Screening films with (100) faces that contain oxygen by surface energy

Among 9 films with (100) faces that contain oxygen, the one with a surface energy of 1.30 J/m², within 0.02 J/m², is sought. The surface energy is calculated for one candidate at a time, with PET-OMat-S+D3(BJ) in UPET.

Values of mean nearest-neighbour distance from earlier calculations are available for all candidates. They are shown here.

<table>
<tr><th>candidate</th><th>crystal structure</th><th>film</th><th>mean nearest-neighbour distance (Å)</th></tr>
<tr><td>SnO2(100)</td><td>rutile</td><td>7.2 Å</td><td>2.05</td></tr>
<tr><td>PbO2(100)</td><td>Pbcn</td><td>7.6 Å</td><td>2.14</td></tr>
<tr><td>ZrO2(100)</td><td>P4_2/nmc</td><td>7.1 Å</td><td>2.03</td></tr>
<tr><td>MgSiO3(100)</td><td>C2/m</td><td>5.2 Å</td><td>1.78</td></tr>
<tr><td>HfTiO4(100)</td><td>Pmma</td><td>7.8 Å</td><td>1.93</td></tr>
<tr><td>Mg5ZnO6(100)</td><td>C2/m</td><td>9.0 Å</td><td>2.05</td></tr>
<tr><td>GeSnO4(100)</td><td>Cmmm</td><td>12.9 Å</td><td>1.92</td></tr>
<tr><td>ZrGeO4(100)</td><td>C2/m</td><td>5.6 Å</td><td>1.89</td></tr>
<tr><td>MgSb2O6(100)</td><td>P4_2/mnm</td><td>4.7 Å</td><td>1.95</td></tr>
</table>

For films with (100) faces that contain oxygen, earlier results indicate that mean nearest-neighbour distance and surface energy mostly rise together. The candidates are chosen with this in mind.

The search begins with MgSb2O6(100). It gives 1.50 J/m². The value is too high. The next candidate, GeSnO4(100), has a smaller mean nearest-neighbour distance (1.92 Å). For it, 1.29 J/m² is obtained. This crystal meets the requirement. The search is finished after two runs.